## The share of Ba replaced by Sr required for a chosen maximum zone-centre vibration frequency in Ba3HfTi2O9 (P-3m1)

The problem is to find the share of Ba replaced by Sr at which the maximum zone-centre vibration frequency of Ba3HfTi2O9 (P-3m1) reaches 740 cm⁻¹, within 4 cm⁻¹. Calculations with SevenNet-l3i5 in SevenNet 0.13.0 are used to answer it. Calculations are available only at the following settings: 0, 33.3, 66.7 and 100 %.

At 33.3 %, the initial run gives 774 cm⁻¹. The result lies above the target. To learn in which direction to move, we make a second run at 100 % and obtain 826 cm⁻¹. The last step went in the wrong direction, so the next run is made on the other side, at 0 %. It gives 737 cm⁻¹. The result is within the tolerance, so the target of 740 cm⁻¹ is met and no further runs are needed. By interpolation between the runs, a value of precisely 740 cm⁻¹ would be expected at about 2.7 %.